At which share of S replaced by Te does the mean nearest-neighbour distance of SiS2 (Ibam) reach 2.336 Å, within 0.020 Å? We answer this with r2SCAN+D3(BJ) calculations in VASP. In this exercise, calculations are limited to 0, 12.5, 50, 75 and 100 %.

The first run, at 0 %, gives 2.128 Å. Our first run sat at the end of the range of settings, and its value came out too low. Only settings on one side remain, so we try 50 % next, which gives 2.265 Å.

The linear estimate from the last two runs is about 76 %. Of the available settings, 75 % is nearest. It gives 2.334 Å. That meets the target of 2.336 Å within the tolerance, and the search ends.

For reference, the following table collects every run from this section in the order they were done.

\begin{tabular}{lr}
\hline
share replaced (\%) & mean nearest-neighbour distance (Å) \\
\hline
0 & 2.128 \\
50 & 2.265 \\
75 & 2.334 \\
\hline
\end{tabular}